Our task is to find, among 15 crystals that contain scandium, a crystal with a minimum direct gap of 0.54 eV, within 0.10 eV. Each candidate gets its own PBEsol calculation in VASP.

The table below collects the mean nearest-neighbour distance of each candidate, as earlier calculations give it.

| candidate | structure | mean nearest-neighbour distance (Å) |
|---|---|---|
| LaSc2SbO6 | R32 | 2.119 |
| Sc2InN3 | P3m1 | 2.100 |
| ScTaSn2O6 | Pmm2 | 2.025 |
| MgScGaSnN4 | Pm | 2.013 |
| ScAuO3 | C2/c | 2.012 |
| Sc4Al3N7 | R3m | 2.136 |
| ScGa3In2N6 | P3m1 | 1.990 |
| Sc3Al3WO12 | R3 | 1.905 |
| Y3Sc2InN6 | Pm | 2.290 |
| ScGa5N6 | Cm | 1.953 |
| ScAlSb2 | P3m1 | 2.712 |
| ScAl2GaN4 | Cm | 1.922 |
| Mg2ScTaO6 | Pmm2 | 1.909 |
| YScAl2In2N6 | P3m1 | 2.203 |
| LaSc2AlO6 | Pmn2_1 | 1.952 |

For crystals that contain scandium, earlier results tell us something useful: when the mean nearest-neighbour distance is larger, the minimum direct gap is mostly smaller. So we let the mean nearest-neighbour distance steer the search. We try LaSc2SbO6 first and find 1.11 eV. That is too high, so we pick a crystal with a larger mean nearest-neighbour distance: YScAl2In2N6, at 2.203 Å, which gives 1.88 eV. For YScAl2In2N6, the value drifts away from the target, which tells us mean nearest-neighbour distance is not the only thing that counts. We carry on with the search. Since we're above the target, we try Y3Sc2InN6, with its larger mean nearest-neighbour distance of 2.290 Å. It gives 0.50 eV. That is the one we want, so we stop the search after three runs.